Which of 11 crystals that contain aluminium has an effective electron mass of 0.339 mₑ, within 0.020 mₑ? We calculate the effective electron mass of one candidate at a time with PBEsol in VASP 6.6.1. We take the structures as relaxed with PBE and do not relax them again. Earlier calculations already give the band gap of each candidate, listed below.

```
candidate   structure  band gap (eV)
AlGa4InN6          Cm          1.487
YAl2InN4        P-42m          1.225
LaAl2BiO6    P4_2/mcm          2.679
Sc3Al2InN6       P4mm          0.349
Al4AsP3          Amm2          1.235
ScAlGa2N4       P-42m          2.358
Al3GaP4         P-43m          1.534
YAl2InO6          R32          2.172
Al3GaB2N6          Cm          3.897
YScAlN3            Cc          2.243
LaAl2BiO6          R3          3.148
```

Earlier results for crystals that contain aluminium show that those with a larger band gap mostly have a larger effective electron mass as well. This trend guides the choice of candidates. We begin with YScAlN3, which gives 0.876 mₑ. To bring the value down, we try YAl2InN4, with a band gap of 1.225 eV, which is smaller. It returns 0.212 mₑ. A linear estimate places the target at a band gap of about 1.420 eV. The candidate nearest to that is AlGa4InN6, at 1.487 eV, and it gives 0.156 mₑ. The value for AlGa4InN6 moves the wrong way. Other factors besides the band gap are at work, so we keep searching. To raise the value, we try YAl2InO6, with a band gap of 2.172 eV, which is larger. It returns 0.329 mₑ. This crystal fits the target, and the search finishes after four runs.